Screening of films that contain selenium for a target electron affinity

Among 14 films that contain selenium, a crystal with an electron affinity of 4.29 eV within 0.06 eV is sought. The candidates are calculated one after another with SCAN in VASP 6.6.1. Prior to these calculations, the structures were relaxed with PBEsol. Earlier calculations provide the band gap for each candidate, as summarized below.

| candidate | crystal structure | film | band gap (eV) |
|---|---|---|---|
| CdHgSeS(11-20) | R3m | 8.5 Å | 1.29 |
| Pt3SeS2(101) | – | 9 Å, Se at the surface | 0.40 |
| Zn3Hg2SeS4(010) | Imm2 | 7.9 Å | 1.19 |
| Cu2GeSe3(010) | Cc | 17.6 Å | 0.16 |
| NaLiSb2Se4(010) | Cm | 5.7 Å | 0.61 |
| Zn4CdSe5(11-20) | R3m | 8.1 Å | 2.18 |
| La3Ga3Se2O7(100) | – | 8 Å, Se at the surface | 1.48 |
| Zn2TeSe(11-20) | P3m1 | 10.3 Å | 2.06 |
| Hg5Te3Se2(110) | – | 12 Å, Se at the surface | 0.21 |
| Cd5Se2S3(11-20) | R3m | 8.4 Å | 1.93 |
| Al5GaSeC3S2(10-10) | – | 10 Å, Ga at the surface | 1.71 |
| Ge3TeSeS(010) | Cm | 7.9 Å | 0.87 |
| PbSe(001) | rock salt | 15.3 Å | 0.84 |
| Mg2SeS(010) | Pmmn | 21.3 Å | 2.52 |

In earlier results for films that contain selenium, crystals with a larger band gap were mostly found to have a smaller electron affinity, and this was taken into account in choosing the next candidate.

The first crystal examined is Pt3SeS2(101), and its electron affinity is 4.96 eV. The value is too high, and Zn3Hg2SeS4(010), having a larger band gap of 1.19 eV, is therefore examined. It gives 4.31 eV. This crystal meets the target within the tolerance and is thus the one being looked for.